# Tuning the density of Cs3TaO8 (I-42m) by biaxial strain in the (110) plane

Target: a density of 4.82 g/cm³ for Cs3TaO8 (I-42m), to within 0.01 g/cm³. Variable: biaxial strain in the (110) plane. Calculations: PET-OMat-S, UPET 0.3.1. Calculations are available only at -1.5, 0, +1.5 and +3 %.

Starting at 0 %, the value obtained is 4.89 g/cm³. It is known that stretching a crystal usually lowers its density. As the value so far is too high, the search continued with +1.5 %. The result was 4.82 g/cm³. This satisfies the tolerance for the target value 4.82 g/cm³, and the search ends after two runs.